This section follows a search for the strain along [001] under uniaxial stress at which the transverse strain of ZrPt4MoSi6 (Pm) equals 0.330 % within 0.040 %, using PET-OMat-S in UPET 0.3.1. Runs exist for -1.5, -0.75, +0.75 and +1.5 % and for no other settings, so the question has to be answered on this grid.

A first calculation at +0.75 % yields -0.232 %.

As a crystal that is stretched in one direction usually shrinks across it, and the present value is too low, the search moves towards -0.75 %. With this setting we obtain 0.208 %.

A linear estimate based on the last two runs places the target at roughly -1.17 %. At -1.5 %, the closest setting we can use, the result is 0.430 %.

Since -1.5 % and -0.75 % are adjacent settings and the target of 0.330 % lies between their results, the search cannot be refined any further. Neither result is within the tolerance. We report -1.5 % as the closer one, with 0.430 %. Drawing a straight line between the two results, the target would be reached at about -1.16 %.